For ScB2 (P6/mmm), the aim is an in-plane stress of 7.5 GPa, within 0.8 GPa, and the biaxial strain in the (10-10) plane needed for it is sought through calculations with PBE in Quantum ESPRESSO 7.5. Runs could be performed at -1.6, -0.8, +0.8 and +1.6 % and at no other settings.

A first calculation at +0.8 % gives 3.8 GPa.

The value so far was too low. Since more stretching needs more tensile stress, the next run moved to +1.6 %, which gave 7.3 GPa. The result falls within the tolerance, which concluded the search.